### Target electron affinity: a search over sheets that contain sulfur

The aim is to find, among 11 sheets that contain sulfur, one with an electron affinity of 4.2 eV (tolerance 0.1 eV). Each candidate is calculated in turn with LAK in VASP 6.6.1.

The mean nearest-neighbour distance of each candidate is known from earlier calculations and listed below.

| candidate | mean nearest-neighbour distance (Å) |
|---|---|
| AlS | 2.31 |
| PtS2 | 2.40 |
| Zr2TiSe3S3 | 2.54 |
| GeS2 | 2.25 |
| Hf2TiSe3S3 | 2.53 |
| Pt2SnTe2Se2S2 | 2.53 |
| Sc2Ge2S5 | 2.63 |
| Bi2S3 | 2.81 |
| W3MoS8 | 2.42 |
| PtSeS | 2.44 |
| GaS | 2.36 |

Among sheets that contain sulfur, a larger mean nearest-neighbour distance has mostly gone with a larger electron affinity in earlier results. The choice follows this.

The search begins with Bi2S3, at 5.2 eV.

Too high. Next is Zr2TiSe3S3, with the smaller mean nearest-neighbour distance of 2.54 Å, giving 5.3 eV.

With Zr2TiSe3S3, the value went the wrong way, which shows that the mean nearest-neighbour distance is not the only factor. We go on. Since the value is too high, we pick AlS with its smaller mean nearest-neighbour distance (2.31 Å) and obtain 3.3 eV.

A straight line through the last two results puts the target at a mean nearest-neighbour distance of about 2.41 Å. Closest among those left is W3MoS8 (2.42 Å), which gives 4.2 eV.

The target, 4.2 eV, is met within tolerance, so the search ends with this crystal after four runs.